At which biaxial strain in the (001) plane does PbBr2 (Cmce) have a strain normal to the plane of 0.6 %, within 0.1 %? The calculations below, done with rev-vdW-DF2 in Quantum ESPRESSO 7.5, answer this. Settings other than -1, -0.5, +0.5 and +1 % cannot be run.

At +1 %, the first run gives -1.0 %.

The value so far is too low. Since a crystal that is stretched in a plane usually gets thinner across it, the next run was -0.5 %, which gave 0.6 %. That is within the tolerance of the target, so the search ends here.